Here 10 crystals of two elements are searched for a lattice thermal conductivity at 300 K of 206.96 W/(m K), within 8.00 W/(m K), with one candidate at a time calculated by PET-OMAD-S in UPET. Listed below is the transverse speed of sound of each candidate, taken from earlier calculations.

```json
[
  {"candidate": "RuP2", "structure": "Pnnm", "transverse speed of sound (km/s)": 4.3},
  {"candidate": "BeS", "structure": "zinc blende", "transverse speed of sound (km/s)": 5.1},
  {"candidate": "FeP2", "structure": "Pnnm", "transverse speed of sound (km/s)": 5.1},
  {"candidate": "SnC", "structure": "zinc blende", "transverse speed of sound (km/s)": 3.4},
  {"candidate": "CdF2", "structure": "fluorite", "transverse speed of sound (km/s)": 2.1},
  {"candidate": "Si9Sn", "structure": "Imm2", "transverse speed of sound (km/s)": 3.8},
  {"candidate": "GaF3", "structure": "R-3c", "transverse speed of sound (km/s)": 3.2},
  {"candidate": "BeTe", "structure": "wurtzite", "transverse speed of sound (km/s)": 2.8},
  {"candidate": "BeO", "structure": "zinc blende", "transverse speed of sound (km/s)": 6.9},
  {"candidate": "MgS", "structure": "rock salt", "transverse speed of sound (km/s)": 4.5}
]
```

The choice is guided by earlier results for crystals of two elements: in these, a higher transverse speed of sound mostly comes with a higher lattice thermal conductivity at 300 K.

The first candidate is BeTe, and its lattice thermal conductivity at 300 K comes out as 71.24 W/(m K). With the result below the target, RuP2 is chosen for its higher transverse speed of sound of 4.3 km/s. It gives 37.66 W/(m K). Against expectation, RuP2 led away from the target, so factors besides the transverse speed of sound matter. The search continues nonetheless. Since the result is too low, the next candidate has a higher transverse speed of sound. This is BeS, at 5.1 km/s, and it gives 203.89 W/(m K). Since this is within the tolerance of the target value, this crystal is the one that was looked for, found after three runs.